The question addressed here is what share of Ag replaced by Cd gives ScAgSn (P-62m) a formation energy of -0.534 eV/atom, allowing a deviation of 0.009 eV/atom. It is answered by calculations with PBEsol in GPAW. Results can be obtained at 0, 33.3, 66.7 and 100 %, but not at intermediate or further settings.

Starting at 100 %, the calculation returns -0.364 eV/atom.

The value from the first run, taken at an end of the range, was too high. Since the search cannot go further in that direction, it proceeds to 66.7 %, where the value is -0.419 eV/atom.

The previous step approached the target without reaching it. A run further along, at 33.3 %, gives -0.485 eV/atom.

A straight line through the last two runs reaches the target at about 9 %. The nearest available setting, 0 %, gives -0.539 eV/atom.

This agrees with the target of -0.534 eV/atom within the tolerance, and the search ends after four runs.